A search through crystals that contain aluminium for a given minimum direct gap

We search 15 crystals that contain aluminium for a minimum direct gap of 6.32 eV, within 0.20 eV. Each candidate needs its own calculation. These use HSEsol in the unnamed plane-wave code. The atomic positions and cells had already been relaxed with PBE.

The table below lists the candidates with their known mean atomic mass.

| candidate | structure | mean atomic mass (u) |
|---|---|---|
| AlN | wurtzite | 20.49 |
| Al2O3 | C2/m | 20.39 |
| AlIn6N7 | C2/m | 58.14 |
| LuScAl2O6 | I-42m | 36.99 |
| Al3InN4 | P3m1 | 31.47 |
| AlGa3O6 | Cm | 33.21 |
| ScAlO3 | R32 | 23.99 |
| Ti2AlNi2P | R3m | 45.18 |
| ScAlN2 | R-3m | 24.99 |
| ZnAlInO4 | R3m | 38.74 |
| Sc3AlN4 | I4/mmm | 27.23 |
| ScAlIn2N4 | Cm | 44.70 |
| LuAlO3 | R32 | 49.99 |
| AlGa2In3N6 | Cm | 49.58 |
| Al4GaAs4P | R3m | 50.83 |

For crystals that contain aluminium, earlier results link two properties. A higher mean atomic mass mostly comes with a smaller minimum direct gap. We pick candidates with this in mind. AlGa2In3N6 is calculated first. Its minimum direct gap is 1.58 eV. This is too low. So we pick a crystal with a lower mean atomic mass: Al2O3, with 20.39 u. It gives 6.46 eV. This is the crystal we were looking for. The search stops here.